For AlN (wurtzite), we search for the biaxial strain in the (10-10) plane that brings the band gap to 4.414 eV, within 0.007 eV. Each run uses PBE+D3(BJ) in CP2K. The available runs use -0.5, 0, +0.5 and +1 %, and nothing lies in between.

At 0 %, the first calculation yields 4.368 eV.

Too low, and with only one run we cannot yet choose a direction. At -0.5 %, the second run yields 4.409 eV. The search ends here, since the result matches 4.414 eV within the tolerance.